Screening sheets that contain bismuth for a chosen ionisation energy

Task: find which of 9 sheets that contain bismuth had an ionisation energy of 4.985 eV, within 0.080 eV. The ionisation energy was calculated with PBE+D3(BJ) in Quantum ESPRESSO, one candidate at a time.

Values of mean nearest-neighbour distance from earlier calculations, one per candidate:

```
candidate                         form  mean nearest-neighbour distance (Å)
Bi2Se3                        3 layers                               2.9017
LiBiCl4                   single layer                               2.6377
BiBr3                         2 layers                               2.8866
Bi2Te2Se                      3 layers                               3.0563
BiSbTe3                       3 layers                               3.0589
Bi2S3      parallel, S over a deeper S                               2.7764
ZnBi2Se4                  single layer                               2.7733
BiSbTe2S                  single layer                               2.9619
Bi2S2O                        2 layers                               2.5042
```

Previous results for sheets that contain bismuth had shown that the ionisation energy was mostly lower where the mean nearest-neighbour distance was larger. This was used to pick candidates.

1. Run 1 was on BiSbTe2S. The ionisation energy came to 5.093 eV.
2. Above target, so the search went to Bi2Te2Se, whose mean nearest-neighbour distance of 3.0563 Å is larger. Result: 4.993 eV.

The value fell within the tolerance, so the search ended with this crystal.